The task is to find a strain along [010] under uniaxial stress for PdPt3Ge4 (Pm). At that strain along [010] under uniaxial stress, the transverse strain should be -0.803 %, within 0.080 %. Calculations with PET-OMAD-S in UPET 0.3.1 answer this. The settings at which a calculation may be performed are restricted to -2, -1, +1 and +2 %.

A first calculation at -1 % gives 0.420 %.

So far the result was too high. It is known that a crystal that is stretched in one direction usually shrinks across it. That pointed to +2 % as the next setting. The run gave -0.752 %. The search ends at +2 %. The value there is -0.752 %, which meets the target.